The goal is a density of 11.39 g/cm³ for TaNbC (P3m1), within 0.02 g/cm³. We vary the strain along [0001] under uniaxial stress and calculate with PET-OMAD-S in UPET. Calculations are available only at -3, -1.5, 0, +1.5 and +3 %.

The first run, at 0 %, gives 11.54 g/cm³. So far the value is too high. The next setting is +1.5 %, chosen because stretching a crystal usually lowers its density. It gives 11.46 g/cm³.

Drawing a straight line through the last two results points to about +2.8 %. At the nearest setting, +3 %, the result is 11.38 g/cm³. This is within the tolerance of the target, so the search stops.